# Films that contain germanium screened for a target electron affinity

This search covers 10 films that contain germanium. The goal is an electron affinity of 4.37 eV, within 0.08 eV. Candidates are calculated one at a time with PBEsol in GPAW.

Earlier calculations give the mean nearest-neighbour distance of every candidate. These values are listed below.

| candidate | crystal structure | film | mean nearest-neighbour distance (Å) |
|---|---|---|---|
| SiGe2F(001) | – | 10 Å, H-capped, F at the surface | 2.0475 |
| Ge2SnS3(11-20) | P3m1 | 7.7 Å | 2.4745 |
| Ge2TeSe(11-20) | R3m | 6.1 Å | 2.5600 |
| Si3GeC2(110) | C222_1 | 4.5 Å | 1.9080 |
| Ge7C(11-20) | P3m1 | 9.5 Å | 2.2698 |
| PtGeO3(010) | Cc | 11.7 Å | 1.8906 |
| SiGeO4(100) | Pmn2_1 | 8.4 Å | 1.7621 |
| Ge3C2(110) | Imm2 | 8.1 Å | 2.0277 |
| Ge3Sn2Te3Se2(010) | Cm | 4.2 Å | 2.7123 |
| Mg4Be2Ge3(111) | – | 11 Å, Be at the surface | 2.6822 |

Among films that contain germanium, a larger mean nearest-neighbour distance mostly goes with a smaller electron affinity. This is known from earlier results. It guides the choice of candidates.

PtGeO3(010) is calculated first. Its electron affinity is 5.46 eV. Too high. We move to a larger mean nearest-neighbour distance and choose Ge7C(11-20) (2.2698 Å). The result is 4.41 eV. With 4.41 eV, Ge7C(11-20) hits the target. The search ends after two runs.